Goal: among 15 crystals of space group Cm that contain oxygen, one with a Debye temperature of 288 K, within 10 K. The Debye temperature is calculated per candidate with MACE-MPA-0 in MACE. For each candidate the mean nearest-neighbour distance is already known from previous calculations, as shown below.

```
candidate	mean nearest-neighbour distance (Å)
LaLuTaAsO8	1.9590
In2SiGeO7	1.7740
La4TeS3O4	2.3495
Sc2GeSnO7	1.8925
BaSr3Cu4O8	2.0657
Y2SiGeO7	1.7970
Zn4Cd3CuO8	2.0343
YAs3O8	1.8963
MgZn2CuO4	1.9795
NbAl2SbO8	1.8798
MgZn3Cd3O7	2.0587
Sc2SiGeO7	1.7639
BaSrSb2O6	2.1736
La2SiGeO7	1.8246
BaSr3I4O2	2.8152
```

Earlier results for crystals of space group Cm that contain oxygen suggest a rule. Those with a larger mean nearest-neighbour distance mostly show a lower Debye temperature, and this steers the choice. We start with LaLuTaAsO8 and obtain a Debye temperature of 447 K. The value is too high. BaSrSb2O6, with a larger mean nearest-neighbour distance of 2.1736 Å, comes next and gives 327 K. The last two results, joined by a straight line, point to a mean nearest-neighbour distance near 2.2433 Å. Running La4TeS3O4, whose mean nearest-neighbour distance of 2.3495 Å is the nearest among those left, gives 295 K. This crystal is the one that was looked for, and the search ends.